**Setting the biaxial strain in the (001) plane to hit a target mean nearest-neighbour distance for ZrFe2Si2 (I4/mmm)**

The mean nearest-neighbour distance of ZrFe2Si2 (I4/mmm) should come to 2.3932 Å, within 0.0005 Å. I searched for the biaxial strain in the (001) plane that does this, using MACE-MPA-0 in MACE. Keep in mind that the settings are limited to -2.4, -1.2, 0, +1.2 and +2.4 %.

The starting point was 0 %, which gave 2.3901 Å. The value so far is too low. We know that stretching a crystal usually moves its atoms apart. So I tried +2.4 % next. It gives 2.3993 Å.

A linear estimate from the last two runs puts the target near +0.8 %. I used +1.2 %, the closest setting available. The result was 2.3933 Å. This lies within the tolerance of the target. The search took three runs.